Among 10 crystals of two elements, the search is for a crystal with a Fermi velocity of 10.22 ×10⁵ m/s, allowing 0.30 ×10⁵ m/s. Each candidate's Fermi velocity is computed in turn with PBEsol in VASP.

The table below lists the candidates together with their mean nearest-neighbour distance, as obtained in earlier calculations.

```json
[
  {"candidate": "Au2Sn", "structure": "I4/mmm", "mean nearest-neighbour distance (Å)": 2.818},
  {"candidate": "GaNi3", "structure": "Cu3Au type", "mean nearest-neighbour distance (Å)": 2.495},
  {"candidate": "Ag3Bi", "structure": "Pmm2", "mean nearest-neighbour distance (Å)": 2.916},
  {"candidate": "ZrHf", "structure": "R-3m", "mean nearest-neighbour distance (Å)": 3.138},
  {"candidate": "Fe3Rh", "structure": "Fm-3m", "mean nearest-neighbour distance (Å)": 2.508},
  {"candidate": "MgZr", "structure": "CsCl type", "mean nearest-neighbour distance (Å)": 3.020},
  {"candidate": "SnSb", "structure": "P6/mmm", "mean nearest-neighbour distance (Å)": 3.056},
  {"candidate": "AlW", "structure": "Cmcm", "mean nearest-neighbour distance (Å)": 2.594},
  {"candidate": "HfCd3", "structure": "I4/mmm", "mean nearest-neighbour distance (Å)": 3.039},
  {"candidate": "VRe", "structure": "CsCl type", "mean nearest-neighbour distance (Å)": 2.603}
]
```

For crystals of two elements, earlier work suggests a general tendency: where the mean nearest-neighbour distance is larger, the Fermi velocity is mostly higher as well. The search makes use of this.

Calculated first, VRe has a Fermi velocity of 5.19 ×10⁵ m/s. The result falls short of the target, and the search turns to a larger mean nearest-neighbour distance. The choice is Ag3Bi, at 2.916 Å, which yields 10.03 ×10⁵ m/s. That matches the target of 10.22 ×10⁵ m/s, so this crystal is the one being looked for.